Using HSE06 in VASP, we search for the biaxial strain in the (100) plane that gives SnO2 (rutile) a minimum direct gap of 2.89 eV, within a tolerance of 0.01 eV. The geometries come from an earlier relaxation with r2SCAN. Calculations can be done at -0.75, 0, +0.75 and +1.5 % and at no other settings.

The first run, at 0 %, gives 2.79 eV. That is too low, and one run cannot tell us which way to go, so we try +1.5 % next. It gives 2.62 eV. A linear estimate from the last two points puts the target near -0.88 %, so we run at -0.75 %, the closest setting, and get 2.89 eV. That meets the target: at -0.75 %, the value is 2.89 eV, after three runs in total.